## Finding a crystal with a given electron affinity among films with (11-20) faces

This example searches among 15 films with (11-20) faces. The goal is an electron affinity of 3.622 eV, within 0.070 eV. Each run calculates one candidate with PBE in VASP.

Earlier calculations give the band gap of each candidate. They are listed below.

| candidate | crystal structure | film | band gap (eV) |
|---|---|---|---|
| SiGe3(11-20) | R3m | 10.0 Å, H-capped | 0.867 |
| Al3Sb2As(11-20) | P3m1 | 4.3 Å | 1.600 |
| CaGa2GeTe(11-20) | P6_3mc | 8.5 Å | 0.292 |
| AlInAsP(11-20) | R3m | 12.4 Å | 1.081 |
| AlIn2AsP2(11-20) | P3m1 | 8.3 Å | 1.398 |
| AlBN2(11-20) | – | 9 Å, N at the surface | 2.469 |
| Cd2HgSeS2(11-20) | P3m1 | 6.4 Å | 1.313 |
| Ga4InAs5(11-20) | R3m | 4.1 Å | 1.505 |
| B2SbAs(11-20) | R3m | 7.2 Å | 0.358 |
| Mg2Cd2TeSe3(11-20) | P3m1 | 4.4 Å | 2.492 |
| Si2GeC(11-20) | R3m | 3.6 Å | 0.872 |
| BaCO3(11-20) | R3m | 8.1 Å | 3.770 |
| GaInP2(11-20) | P3m1 | 8.1 Å | 1.661 |
| Si(11-20) | R-3 | 11.8 Å, H-capped | 0.629 |
| MgSiN2(11-20) | R3m | 7.7 Å | 1.495 |

To choose, we look at earlier results for films with (11-20) faces. There, a smaller electron affinity mostly goes with a larger band gap. First we calculate B2SbAs(11-20). This gives 4.609 eV. The value is above the target. The next candidate should have a larger band gap. We take Ga4InAs5(11-20), whose band gap is 1.505 eV. The result is 3.704 eV. By a linear estimate, the target needs a band gap of about 1.609 eV. The nearest crystal left is Al3Sb2As(11-20), with 1.600 eV. Its value is 3.686 eV. The search ends here, since this crystal is the one we looked for.